**Working out the pressure needed for a given density in CaHfAl2O6 (R32)**

We used MACE with MACE-MPA-0 to work out which pressure gave CaHfAl2O6 (R32) a density of 6.346 g/cm³, allowing 0.020 g/cm³ either way. Only the settings 0, 3, 6, 9 and 12 GPa are admissible for the calculations.

Our first try was at 0 GPa, which came out at 6.074 g/cm³. Since pressure raises the density, and our value was too low, we went to 6 GPa next. It came out at 6.266 g/cm³. We drew a straight line through the last two points, which hit the target near 8.5 GPa. We ran at 9 GPa, the closest setting we had, and got 6.355 g/cm³. That fell inside the tolerance, and we were done after three runs.